Finding the pressure that gives PtRuS4 (Cmmm) the wanted lattice parameter a

At which pressure does the lattice parameter a of PtRuS4 (Cmmm) reach 7.564 Å, within 0.009 Å? We answered this with calculations using PBE in CP2K. The available runs are restricted to 0, 3, 6 and 9 GPa, and intermediate settings were not computed.

At 0 GPa, the starting point, the result is 7.637 Å. The value so far is too high, and since pressure usually shortens the lattice parameters, the next run moved to 3 GPa, which gave 7.568 Å. That is close enough to the target, 7.564 Å, and the search stops here after two runs.